We wanted to find the biaxial strain in the (0001) plane at which the volume per atom of WMoSe2S2 (P3m1) came to 18.54 Å³, within 0.06 Å³, and answered this with GFN1-xTB calculations in tblite 0.8.0. The available settings were -2, -1, 0, +1 and +2 %, and no calculations were made between or beyond them.

A first run was made at 0 %. It gave 18.22 Å³. Given a value that was too low, and given that stretching a crystal usually gives it more volume, the search moved to +2 %. The calculation returned 18.85 Å³. According to a straight line through the two latest points, the target lay near +1.0 %. A run at +1 %, as close to this as possible, gave 18.54 Å³. The value was within the tolerance of the target, which ended the search.

Each of the runs above appears in the table below, listed in the order of calculation.

\begin{tabular}{lr}
\hline
strain (\%) & volume per atom (Å³) \\
\hline
0 & 18.22 \\
2 & 18.85 \\
1 & 18.54 \\
\hline
\end{tabular}